The question addressed was at which strain along [0001] under uniaxial stress the minimum optical phonon frequency of Co3IrSi4 (R3) attains 138.7 cm⁻¹, within 0.6 cm⁻¹. It was answered by PBE calculations performed with VASP 6.6.1. Runs are available at -1, 0, +1 and +2 % only.

The first run, at 0 %, gave 134.9 cm⁻¹. With the value below the target and only one run available, a second point was required. At +2 %, 126.8 cm⁻¹ was obtained. A straight line through the last two runs reaches the target at about -0.9 %. The nearest available setting, -1 %, was used next and gave 138.7 cm⁻¹. The target of 138.7 cm⁻¹ is thus met within the tolerance, and the search is ended after three runs.